## Matching a target ionisation energy within a set of single layers

We calculate the ionisation energy of 9 single layers one by one with RPBE+D3 in GPAW until one reaches 7.29 eV within 0.09 eV. We use crystal structures that were relaxed beforehand with PBEsol. Previous calculations already determine the band gap for every candidate, which the table summarises.

```json
[
  {"candidate": "As2Se3", "band gap (eV)": 1.414},
  {"candidate": "KBiCl4", "band gap (eV)": 2.803},
  {"candidate": "NaBiCl4", "band gap (eV)": 2.928},
  {"candidate": "Sb2Se3", "band gap (eV)": 0.607},
  {"candidate": "Bi2Se3", "band gap (eV)": 0.961},
  {"candidate": "LiBiCl4", "band gap (eV)": 2.991},
  {"candidate": "AgBiCl4", "band gap (eV)": 1.770},
  {"candidate": "As2Te3", "band gap (eV)": 0.755},
  {"candidate": "In2Se3", "band gap (eV)": 0.533}
]
```

The choice follows a trend from earlier results for single layers: where the band gap is larger, the ionisation energy is mostly higher as well.

The first candidate is Sb2Se3, and its ionisation energy comes out as 5.28 eV. The result is too low. A larger band gap points to KBiCl4, with 2.803 eV, and the calculation gives 7.30 eV. This crystal is the one the search looks for, so it ends here.